The question to be answered is at which thickness of a film with (11-20) faces the electron affinity of NaBiS2 (R-3m) reaches 3.137 eV, within 0.030 eV. It is answered by calculations with rSCAN in VASP. Prior to these calculations, each crystal structure was relaxed with r2SCAN. Calculations can be carried out at the following settings only: 4.1, 8.1, 12.2 and 16.3 Å.

A starting value of 2.855 eV is obtained at 8.1 Å.

The value falls short of the target, but one run does not show which way to go. A further run at 16.3 Å is made, and 3.149 eV is obtained.

Since this lies within the tolerance, no further run is needed.